In this exercise, the mean nearest-neighbour distance of 10 crystals that contain oxygen is calculated one candidate at a time, using PBEsol in Quantum ESPRESSO 7.5, until one comes within 0.03 Å of 2.14 Å. We already know the mean atomic mass of all the candidates. The values are listed below.

| candidate | mean atomic mass (u) |
|---|---|
| MnN2O6 (Pa-3) | 19.88 |
| Zn4SO3 (Pm-3m) | 42.70 |
| La3ScO6 (P3m1) | 55.77 |
| KO (P4_2/mnm) | 27.55 |
| ZrSiO4 (P4/nbm) | 30.55 |
| TiNi4SiO8 (F-43m) | 31.34 |
| Li2MgC2O6 (R-3) | 14.38 |
| K2Sn2O3 (R-3m) | 51.94 |
| Na6S5O (P3) | 26.19 |
| TaSbN2O (Fmmm) | 69.34 |

To guide the choice, we rely on earlier results for crystals that contain oxygen: where the mean atomic mass is higher, the mean nearest-neighbour distance is mostly larger as well.

The search begins with La3ScO6, for which the result is 2.29 Å. Too high. A lower mean atomic mass should help, so Zn4SO3 is next, with a mean atomic mass of 42.70 u. It gives 2.24 Å. A linear estimate from the last two results suggests a mean atomic mass of about 16.56 u. Among those left, Li2MgC2O6 is nearest, with 14.38 u. Its result is 1.49 Å. This is too low, so the next candidate should have a higher mean atomic mass: TiNi4SiO8, with 31.34 u. It gives 1.82 Å. Over four runs, no crystal matched. Taking the results and the search rule together, the mean atomic mass of the crystal sought ought to lie between 31.34 u and 42.70 u. No candidate left untried has a value in that range, so the search ends here. The best result was 2.24 Å, for Zn4SO3.